### Screening of point defects in crystals that contain arsenic for a chosen value of the change in volume per atom

Which of 16 point defects in crystals that contain arsenic reaches a change in volume per atom of -1.42 % within 0.10 %? I address this with PET-OMat-S calculations in UPET, one candidate after another.

For each candidate, earlier calculations provide the distance to the site's neighbours, which I list below.

```
candidate    crystal structure                      defect  mean distance to neighbours (Å)
Al3Sb2As                  P3m1  Ge-doped, cell of 24 atoms                           2.6492
AlTlAsP                   P3m1                    12.5% Sn                           2.7630
InHgAsSe                   R3m  Ti-doped, cell of 28 atoms                           2.4996
Al3Ga3SbAs5               P3m1  Si-doped, cell of 36 atoms                           2.4228
Al2SbAs                     Cm  Si-doped, cell of 24 atoms                           2.4759
Nb4AsP3                     Cc  Se-doped, cell of 32 atoms                           2.6304
CdGeAs2                   Amm2                      25% In                           2.7165
Ga8SbAs7                   R3m  Pb-doped, cell of 48 atoms                           2.7575
Na2Mn2AsP                 P4mm  Sb-doped, cell of 24 atoms                           2.6112
Al2Ga3Sb4As               Imm2                    12.5% Se                           2.6176
Ga2InAs2P                 P3m1  Cd-doped, cell of 24 atoms                           2.5951
MgGeAs2                  I-42d  Co-doped, cell of 40 atoms                           2.2890
GaIn4As5                   R3m   P-doped, cell of 40 atoms                           2.5524
Ga5InAs4P2                P3m1  Ge-doped, cell of 36 atoms                           2.5050
Al5GaAs6                  P3m1  Si-doped, cell of 48 atoms                           2.4362
Al2Ga3As2P3                 Cm  Ni-doped, cell of 30 atoms                           2.2843
```

Earlier results for point defects in crystals that contain arsenic show that those with a larger distance to the site's neighbours mostly have a larger change in volume per atom. I use this trend to guide the choice of the next candidate.

The first candidate is CdGeAs2 with 25% In, for which I obtain 1.07 %.

With the result above the target, I move to Ge-doped Ga5InAs4P2, whose distance to the site's neighbours of 2.5050 Å is smaller. The calculation gives 0.62 %.

Since the value is too high, the next candidate should have a smaller distance to the site's neighbours. I take Ni-doped Al2Ga3As2P3 (2.2843 Å), which yields -1.37 %.

This crystal is the one sought, as its value is close enough to -1.42 % to meet the tolerance.